**Picking out a crystal of wanted effective hole mass from crystals that contain antimony**

Target: an effective hole mass of 0.19 mₑ, within 0.02 mₑ, from a pool of 10 crystals that contain antimony. Each run covers one candidate, using PBEsol in FLEUR. Prior to these calculations, each structure was relaxed using r2SCAN. Known values of the band gap, taken from earlier calculations, are given for all candidates in the table.

| candidate | structure | band gap (eV) |
|---|---|---|
| Li9Sb2As | Immm | 0.746 |
| TlSbO3 | R-3 | 2.562 |
| InAlSb2 | P3m1 | 0.304 |
| InAlSb2 | R3m | 0.310 |
| RbLi2Sb | Heusler | 1.157 |
| Li2ScSbS4 | C2/m | 1.083 |
| Al3GaSbAs3 | R3m | 0.533 |
| Li3Sb | P6_3/mmc | 0.451 |
| CsMgSb | P4/nmm | 0.813 |
| Li9SbAs2 | Immm | 0.918 |

Among crystals that contain antimony, a larger band gap has mostly gone with a larger effective hole mass in earlier results, and the search uses this as a guide. First up is CsMgSb: 0.51 mₑ. Above target, so we choose a smaller band gap. InAlSb2 (R3m) (0.310 eV) gives 0.06 mₑ. A straight line through the last two results puts the target at a band gap of about 0.455 eV. Of the candidates left, Li3Sb comes nearest with 0.451 eV, and it gives 0.43 mₑ. Of all the crystals tried in three runs, InAlSb2 (R3m) came closest, at 0.06 mₑ. The results and the rule guiding the search point to a band gap between 0.310 eV and 0.451 eV for the wanted crystal, yet no untried candidate lies in that window, so the search stops without a match.